**Tuning the Debye temperature of ZrO2 (P2_1/c) by pressure**

The aim is to find the pressure that gives ZrO2 (P2_1/c) a Debye temperature of 594 K, to within 1 K. Runs with PBEsol in VASP settle the question. Runs are available only at the following settings: 0, 3, 6 and 12 GPa.

The first calculation is done at 0 GPa and comes out at 576 K. Since the first value, taken at one end of the available settings, was too low, the remaining candidates all lie on a single side. Next comes 3 GPa, and it gives 584 K. A linear estimate based on the last two runs suggests 6.8 GPa. Since 6 GPa is the nearest setting available, that is where the next run goes. It gives 591 K. The last step went the right way but not far enough, so the next run goes further, to 12 GPa. It gives 594 K. That is within the tolerance of the target, so the search ends after four runs in total.

The following table gathers every run described so far, listed in the order they were done.

```
pressure (GPa)  elastic Debye temperature (K)
0                                         576
3                                         584
6                                         591
12                                        594
```